### Dependence of the Young's modulus of AlGa3In2As6 (Cm) on share of As replaced by Sb

A target Young's modulus of 58.1 GPa for AlGa3In2As6 (Cm), within 0.7 GPa, is approached by varying the share of As replaced by Sb, with each run computed using PET-OMat-S in UPET 0.3.1. Runs could be performed at 16.7, 66.7, 83.3 and 100 % only.

An initial run at 83.3 % yields 61.5 GPa. Since the value is too high and its dependence on the setting is not yet known, a run at 66.7 % is added, giving 65.5 GPa. Linear estimation based on the last two runs gives a setting of about 97 %. The run at 100 %, the closest available, results in 58.3 GPa. This result is within the tolerance, so the search was concluded.